Task: find the pressure at which the minimum direct gap of Zr2TiGeO8 (Cm) reaches 4.249 eV, within 0.006 eV. Each run calculates the minimum direct gap with LAK in VASP 6.6.1. Geometries were relaxed with r2SCAN in a preceding step. Only the settings 0, 5, 10, 15 and 20 GPa are available for runs.

At 0 GPa, the first calculation gives 4.125 eV. Result of the first run, at the edge of the range: too low. The search therefore moves to the only side left and runs 10 GPa, obtaining 4.208 eV. A straight line through the last two runs reaches the target at about 14.9 GPa. The nearest available setting, 15 GPa, gives 4.226 eV. From a straight line through the last two results, the target lies near 21.4 GPa. At 20 GPa, the closest available setting, the result is 4.245 eV. This is within the tolerance, so the search ends.

The following table gives every run in order of execution.

| pressure (GPa) | minimum direct gap (eV) |
|---|---|
| 0 | 4.125 |
| 10 | 4.208 |
| 15 | 4.226 |
| 20 | 4.245 |